The question here is at which pressure the volume per atom of InPd (CsCl type) reaches 16.84 Å³, within 0.05 Å³, and we answer it with PBEsol calculations in VASP 6.6.1. Keep in mind, though, that runs are possible at 0, 2.5, 5, 7.5 and 10 GPa and nowhere in between.

First we try 0 GPa. That gives 17.15 Å³.

What we have so far is too high. Physics helps here: pressure lowers the volume per atom. Following that, the next setting is 2.5 GPa, and it gives 16.85 Å³.

That is close enough, and with two runs made the search is finished.